### Which of the crystals that contain tin reaches the wanted minimum direct gap

Which of 9 crystals that contain tin reaches a minimum direct gap of 0.68 eV, within 0.10 eV? To answer this, the minimum direct gap is computed with HSEsol in VASP 6.6.1 for one candidate at a time. The geometries entering the workflow had already been relaxed using PBE, not the method of the property calculations. Each candidate's mean atomic mass is already known and serves as a guide. The values are listed below.

| candidate | structure | mean atomic mass (u) |
|---|---|---|
| Si2Sn | C2/m | 58 |
| Si5Ge6Sn | P-4m2 | 58 |
| Hf2GeSnO8 | Cmm2 | 56 |
| SnPb4SeS4 | I4mm | 115 |
| SnS | Pnma | 75 |
| Si2Ge3Sn7 | P3m1 | 92 |
| Ti2SnPb3O9 | P4/mmm | 65 |
| PbSnS2 | R-3m | 98 |
| SnPbSe2 | R-3m | 121 |

For crystals that contain tin, a higher mean atomic mass has mostly been found together with a smaller minimum direct gap in earlier results. The search uses this to decide which candidate to calculate next.

1. Beginning with Hf2GeSnO8, the workflow obtains a minimum direct gap of 3.90 eV.
2. With the last result too high, SnPbSe2 is chosen next for its higher mean atomic mass of 121 u. Its calculation gives 0.29 eV.
3. Drawing a straight line through the two most recent results places the target near a mean atomic mass of 114 u. The nearest remaining crystal is SnPb4SeS4, at 115 u, which yields 0.64 eV.

The calculation for SnPb4SeS4 gives 0.64 eV, which meets the target. In total, three runs were needed.